The goal is a uniaxial stress of 3.2 GPa for SrCaAl2O6 (P4/mmm), within 0.3 GPa. We look for the strain along [001] under uniaxial stress that gives it. The runs use PBE in VASP 6.6.1. Nothing between the listed points is computed. The available settings are -1.5, -0.75, +0.75 and +1.5 %.

Start with +0.75 %. The value comes out at 1.6 GPa. Right now we are too low. From physics, more stretching needs more tensile stress. So the next run should use +1.5 %. That run gives 3.1 GPa. That result falls inside the tolerance. The search ends here, with two runs in total.